Target: a density of 7.81 g/cm³ (tolerance 0.01 g/cm³) for ZrNbN2 (P4/mmm), adjusted through the strain along [001] under uniaxial stress. Method: rev-vdW-DF2, CP2K. Within this data set, the setting takes the values -1, 0, +1 and +2 % only.

The initial calculation at 0 % yields 7.76 g/cm³. The result is too low. The side of the next step is fixed by the fact that stretching a crystal usually lowers its density, and the run at -1 % gave 7.81 g/cm³. This value lies within the tolerance of the target, and the search stops here.